## A survey of crystals that contain magnesium in search of a wanted Debye temperature

To find a crystal among 8 crystals that contain magnesium whose Debye temperature is 180.14 K, within 8.00 K, we run PET-OMat-S calculations in UPET for one candidate at a time. The following table gives the volume per atom of the candidates, as found in earlier calculations.

| candidate | volume per atom (Å³) |
|---|---|
| KMgBi (P4/nmm) | 34.769 |
| Mg2GaCuSe4 (I-42m) | 24.692 |
| Mg2Ge (antifluorite) | 21.956 |
| CsMgF3 (cubic perovskite) | 15.400 |
| MgHg3Ge2Se8 (C2) | 27.951 |
| MgHgSe2 (P3m1) | 28.831 |
| Mg3ZnTe2SeS (Pm) | 28.448 |
| Mg3Zn3TeSe3S2 (P31m) | 25.013 |

In earlier results for crystals that contain magnesium, the volume per atom and the Debye temperature mostly move in opposite directions, those with a larger volume per atom having a lower Debye temperature. We follow this trend in choosing.

1. The first candidate is CsMgF3, and its Debye temperature comes out as 374.60 K.
2. Being above the target, this points to a larger volume per atom, so we try MgHg3Ge2Se8 at 27.951 Å³. It yields 174.37 K.

The result agrees with 180.14 K within the tolerance, so this is the crystal that was sought.